The exercise asked at which strain along [001] under uniaxial stress the volume per atom of NaAgO (I4/mmm) reached 18.017 Å³, within 0.020 Å³. Calculations with PBE in Quantum ESPRESSO 7.5 were used to answer it. Calculations were limited to the settings -2, -1, 0, +1 and +2 %.

The search started with a run at 0 %, which gave 17.776 Å³.

Given a value that was too low, and given that stretching a crystal usually gives it more volume, the search moved to +2 %. The calculation returned 18.008 Å³. With the result inside the tolerance around the target of 18.017 Å³, the search finished after two runs.